Calculations with GLLB-SC in GPAW 26.7.0 serve to locate the biaxial strain in the (0001) plane at which WMoSeS3 (P3m1) reaches a minimum direct gap of 1.64 eV, within 0.03 eV. Relaxation of the crystal structures had been done beforehand with PBE+D3(BJ). Runs are possible at -4.5, -3, -1.5 and 0 % only, so the answer has to be one of these settings.

Starting at −3 %, the calculation gives 1.90 eV. A second run at −4.5 % is needed, because the value is too high and one point alone does not show the direction. It gives 1.91 eV. That step was in the wrong direction. On the other side, at −1.5 %, the result is 1.64 eV. This is within the tolerance, and the search ends after three runs.